**Finding a target transverse speed of sound among crystals of two elements**

Goal: among 12 crystals of two elements, find one with a transverse speed of sound of 3.024 km/s within 0.200 km/s. Each candidate is calculated in turn with vdW-DF-cx using SIESTA.

Known values of the volume per atom, from earlier calculations, for each candidate:

```
candidate             volume per atom (Å³)
NaBr (rock salt)                      27.0
ReMo2 (Fmmm)                          15.3
CoMo2 (Fmmm)                          13.6
NaF (rock salt)                       13.1
ZnO (zinc blende)                     12.1
FeRh (CsCl type)                      13.2
AlCo (CsCl type)                      11.5
SiC (zinc blende)                     10.6
SiC (wurtzite)                        10.6
CdS (P6_3mc)                          24.8
ScAl3 (Cu3Au type)                    17.2
Mg2Sn (antifluorite)                  26.2
```

The choice is guided by earlier results for crystals of two elements: where the volume per atom is larger, the transverse speed of sound is mostly lower. The first candidate is AlCo, and its transverse speed of sound comes out as 4.236 km/s. Above target, so the search moves to a larger volume per atom: ReMo2 at 15.3 Å³ gives 3.128 km/s. The search ends here, after two runs: this crystal meets the target, 3.024 km/s.